### A prescribed density for CaC2 (I4/mmm) and the biaxial strain in the (100) plane required to reach it

For CaC2 (I4/mmm), the biaxial strain in the (100) plane is sought at which the density amounts to 2.179 g/cm³, with a tolerance of 0.004 g/cm³. Calculations with optB88-vdW in VASP 6.6.1 serve to find it. The settings open to calculation are restricted to 0, +0.8, +1.6 and +2.4 %.

At +0.8 %, the first run yields 2.234 g/cm³. Because the current result is too high and stretching a crystal usually lowers its density, the search proceeds to +2.4 %. The value found there is 2.180 g/cm³. With this result the target of 2.179 g/cm³ is reached within the tolerance, and the search is ended.